**Determination of the biaxial strain in the (0001) plane that gives PtS2 (CdI2 type) a prescribed mean nearest-neighbour distance**

This entry determines the biaxial strain in the (0001) plane at which PtS2 (CdI2 type) attains a mean nearest-neighbour distance of 2.400 Å, within a tolerance of 0.001 Å. The calculations use PBE+D3(BJ) and were run in VASP. Calculations can be performed only at the following settings: -1, 0, +1 and +2 %.

Starting at 0 %, one obtains 2.392 Å. At this stage the result is too low. It is known that stretching a crystal usually moves its atoms apart, and the search therefore moves to +2 %, where the value is 2.409 Å. According to a straight line through the last two points, the target lies at about +0.9 %. Of the available settings, +1 % is nearest. It yields 2.400 Å. This result agrees with the target of 2.400 Å within the tolerance, and the search ends after three runs.

All runs discussed in this entry are summarised in the table below, in chronological order.

| strain (%) | mean nearest-neighbour distance (Å) |
|---|---|
| 0 | 2.392 |
| 2 | 2.409 |
| 1 | 2.400 |